Aim of this series: the pressure giving Zn3GeO4 (Cm) a density of 5.90 g/cm³ within 0.02 g/cm³, found from runs with PBEsol in GPAW 26.7.0. Settings available for the runs: 0, 2, 4, 6 and 8 GPa. Nothing in between could be run.

The series began at 0 GPa, with a result of 5.48 g/cm³. Result too low. Because pressure raises the density, the search moved to 2 GPa, which returned 5.60 g/cm³. Right direction, too short a step. Continued to 6 GPa: 5.81 g/cm³. From a straight line through the last two points, the target lay at about 7.7 GPa. At 8 GPa, the nearest available setting, the result was 5.90 g/cm³. This result was close enough to the target of 5.90 g/cm³, within the tolerance, and the search was finished.